### Picking one of the crystals of space group R3 that contain oxygen by its band gap

The search runs over 13 crystals of space group R3 that contain oxygen. The target band gap is 2.855 eV, within 0.200 eV. One candidate at a time gets an r2SCAN calculation in the unnamed code. All structures had already been relaxed with PBE. The values here were calculated on those structures.

The mean atomic mass is available for all candidates. Here are the values:

| candidate | mean atomic mass (u) |
|---|---|
| TiIn3O6 | 48.8 |
| Mg2TiGeO6 | 26.5 |
| YGaIn2O6 | 48.4 |
| ZnCuSn2O6 | 46.2 |
| AlGa3O6 | 33.2 |
| Cu2GeSnO6 | 41.4 |
| AlGaIn2O6 | 42.2 |
| Li7TaO6 | 23.3 |
| Li7NbO6 | 17.0 |
| Al3GaIn4O12 | 40.1 |
| Al3GaO6 | 24.7 |
| CoNi3O6 | 33.1 |
| TiFe2BiO6 | 46.5 |

Earlier results for crystals of space group R3 that contain oxygen show a trend. Those with a higher mean atomic mass mostly have a smaller band gap. We use this to guide the choice.

1. We calculate Li7NbO6 first and get 4.176 eV.
2. Too high. We move to Li7TaO6, whose mean atomic mass is higher at 23.3 u. That gives 4.896 eV.
3. That is a step back. Li7TaO6 moved away from the target, against the trend. So the mean atomic mass alone does not decide it. Since the value exceeds the target, the next candidate should have a higher mean atomic mass. The calculation for AlGa3O6, whose mean atomic mass is 33.2 u, gives 3.741 eV.
4. Draw a straight line through the last two results. It puts the target at a mean atomic mass of about 40.8 u. Of the crystals left, Cu2GeSnO6 comes nearest, at 41.4 u. It gives 0.000 eV.
5. Below target. We go to Al3GaIn4O12, with its lower mean atomic mass of 40.1 u, and get 2.770 eV.

The target of 2.855 eV is met by Al3GaIn4O12, with 2.770 eV.